Finding the strain along [100] under uniaxial stress that gives Ga2InAsP2 (Imm2) a chosen density

For Ga2InAsP2 (Imm2), the density is to be brought to 4.557 g/cm³ within 0.005 g/cm³ by choosing the strain along [100] under uniaxial stress. Runs use GFN1-xTB in tblite 0.8.0. Runs are possible only at -2.4, -1.2, 0, +1.2 and +2.4 %.

A first run is made at +2.4 %. It gives 4.513 g/cm³.

+1.2 % is tried next because the value so far is too low and stretching a crystal usually lowers its density. The result is 4.536 g/cm³.

The last two runs, joined by a straight line, point to about +0.1 %. The run is made at 0 %, the nearest setting, and gives 4.559 g/cm³.

This is close enough, and the search ends.